# Which of the crystals that contain zinc has the maximum zone-centre phonon frequency without LO shift we are after

Here is the search for a maximum zone-centre phonon frequency without LO shift of 302 cm⁻¹, within 10 cm⁻¹, among 9 crystals that contain zinc. Each candidate was calculated in turn with PET-OMat-S in UPET. Earlier calculations already give the mean nearest-neighbour distance of every candidate, listed below.

| candidate | structure | mean nearest-neighbour distance (Å) |
|---|---|---|
| Zn3WS6 | Fm-3m | 2.55 |
| Zn2HgSe3 | P1 | 2.50 |
| ZnCdTe2 | P-4m2 | 2.74 |
| Mg2ZnCdS4 | P3m1 | 2.44 |
| Zn3SnS4 | P4/mmm | 2.51 |
| MnZnGe | P4/nmm | 2.53 |
| MgZnGa2Ge2 | P3m1 | 2.73 |
| VZn2BO6 | R3 | 1.67 |
| MgZn3CdTe5 | R3m | 2.71 |

To choose, I relied on what earlier results show for crystals that contain zinc: where the mean nearest-neighbour distance is larger, the maximum zone-centre phonon frequency without LO shift is mostly lower.

I started with ZnCdTe2, which gave 162 cm⁻¹.

Too low, so I picked Zn3WS6, whose mean nearest-neighbour distance of 2.55 Å is smaller. Its result was 444 cm⁻¹.

The last two results, joined by a straight line, point to a mean nearest-neighbour distance of about 2.65 Å. Among those left, MgZn3CdTe5 is closest with 2.71 Å. Its result was 268 cm⁻¹.

Unfortunately, the search ended without finding it. What the results and the search rule point to is a mean nearest-neighbour distance between 2.55 Å and 2.71 Å, and there is no untested candidate left in that range. The closest value was that of MgZn3CdTe5, at 268 cm⁻¹.